We determine the biaxial strain in the (0001) plane at which Ti6GaAs (P-6m2) has a volume per atom of 16.26 Å³. The tolerance is 0.03 Å³. Calculations use SevenNet-l3i5 as implemented in SevenNet. Calculations are available only at -2, -1, 0, +1 and +2 %.

We start at 0 %. This gives 16.06 Å³.

The result to date is too low. The next step follows from the fact that stretching a crystal usually gives it more volume. Setting +1 % gives 16.18 Å³.

A straight line through the last two runs reaches the target near +1.7 %. The nearest available setting is +2 %. It gives 16.32 Å³.

Settings +1 % and +2 % are adjacent, and their results enclose the target of 16.26 Å³. Neither is within the tolerance. The search therefore ends without a match. The nearest result is 16.32 Å³, obtained with +2 %. Interpolation suggests about +1.6 %.